We seek the biaxial strain in the (0001) plane for which the calculated mean nearest-neighbour distance of BiTe (P-3m1) equals 3.086 Å within 0.001 Å. All runs use PET-MAD-S 1.6+D3(BJ) in UPET. Calculations are available only at the following settings: -1.6, -0.8, 0, +0.8 and +1.6 %.

We begin at 0 %, which yields 3.093 Å. Result so far: too high. Physical basis for the next step: stretching a crystal usually moves its atoms apart. Next setting: -1.6 %, giving 3.081 Å.

The last two results, joined by a straight line, meet the target at about -0.93 %. At -0.8 %, the available setting closest to this, the result is 3.087 Å. This is within the tolerance, so the search ends.